The question considered here is which pressure brings the lattice parameter a of ZnSnN2 (R3m) to 3.39 Å, to within 0.01 Å. It is answered by calculations in SevenNet with SevenNet-0. Runs were possible at 0, 3, 6 and 9 GPa only, and the discussion below is confined to these settings.

At 0 GPa, the initial calculation yields a value of 3.41 Å. At 6 GPa, the calculation gives 3.37 Å. This setting was selected because the preceding value was too high and because pressure usually shortens the lattice parameters.

From the last two runs, a linear estimate gives about 3.0 GPa. Of the available settings, 3 GPa lies closest, and it yields 3.39 Å. The result agrees with the target of 3.39 Å to within the tolerance, so no further runs are required.